The mean nearest-neighbour distance of Sc4InN5 (C2/m) as a function of thickness of a film with (100) faces, with a search for a target value

For Sc4InN5 (C2/m), I want the thickness of a film with (100) faces that puts the mean nearest-neighbour distance at 2.00 Å, within 0.01 Å. The runs use r2SCAN in the unnamed plane-wave code. My calculations cover 4.6, 9.2, 13.8 and 18.4 Å and nothing else.

Starting at 13.8 Å, I get 2.13 Å.

Too high so far. Since a single run does not fix the direction, I run at 4.6 Å as well and get 2.00 Å. This falls within the tolerance, so I ended the search.